The aim is to identify, among 16 crystals that contain sulfur, a crystal whose band gap is 1.26 eV to within 0.10 eV. Candidates are calculated one after another with mTASK using VASP 6.6.1. Prior to these calculations, all structures had been relaxed using HSE06.

The mean atomic mass of each candidate is already known and is listed below.

```
candidate            mean atomic mass (u)
Ag2SO3 (P2_1/c)                      49.3
GeS2 (I-42d)                         45.6
ZnS (wurtzite)                       48.7
Cu2GeS3 (Cc)                         49.3
Mg4GaInAg2S8 (Amm2)                  47.1
Cu2SiS3 (Cmc2_1)                     41.9
MgS (wurtzite)                       28.2
ZnCu2GeS4 (Ama2)                     49.2
AlAuHg2S4 (I-42m)                    94.2
Mg2InAgS4 (I-42m)                    49.9
Li2InBS4 (I-4)                       33.5
AlAgHg2S4 (I-42m)                    83.0
ZnCu2GeS4 (I-42m)                    49.2
Ag2GeS3 (Cmc2_1)                     64.1
InAu2BS4 (I-4)                       81.0
CuCSN (P6_3mc)                       30.4
```

Among crystals that contain sulfur, a higher mean atomic mass has mostly gone with a smaller band gap in earlier results, and the search uses this as a guide.

1. Calculated first, Cu2GeS3 has a band gap of 0.98 eV.
2. Too low, so the search moves to a lower mean atomic mass. GeS2, with 45.6 u, gives 3.94 eV.
3. As the result exceeds the target, the next candidate should have a higher mean atomic mass. ZnCu2GeS4 (Ama2), with 49.2 u, yields 1.28 eV.

The result is close enough to 1.26 eV, so this is the crystal that was looked for. The search took three runs.